Using PBE in VASP 6.6.1, we search for the biaxial strain in the (0001) plane at which the maximum zone-centre phonon frequency without LO shift of ScGaN2 (R-3m) equals 606.8 cm⁻¹ within 1.0 cm⁻¹. Keep in mind that runs exist for -1, -0.5, 0, +0.5 and +1 % only.

Starting at -1 %, we obtain 632.0 cm⁻¹. With -0.5 %, the next run gives 625.6 cm⁻¹. This is the only direction left, because the first run used the last setting at one end of the range and its value was too high.

From a straight line through the last two points, the target should lie near +0.97 %. The closest setting we can use is +1 %, and there the result is 606.9 cm⁻¹. With 606.9 cm⁻¹ at +1 %, the target of 606.8 cm⁻¹ is met after three runs.